# Reaching a target band gap in Si5GeN8 (Pm) by adjusting the biaxial strain in the (001) plane

For Si5GeN8 (Pm), the aim is a band gap of 3.647 eV, within 0.040 eV. The biaxial strain in the (001) plane is varied, and each setting is calculated with vdW-DF-cx in SIESTA. The crystal structures were relaxed beforehand with PBE. No settings other than 0, +1.5, +3 and +4.5 % can be run.

The search begins at 0 %, which yields 3.921 eV.
The first run used an extreme setting, and its value was too high. Only settings on one side therefore remain. The next run uses +1.5 %. It gives 3.641 eV.
The target of 3.647 eV is thus met within the tolerance. The search ends after two runs.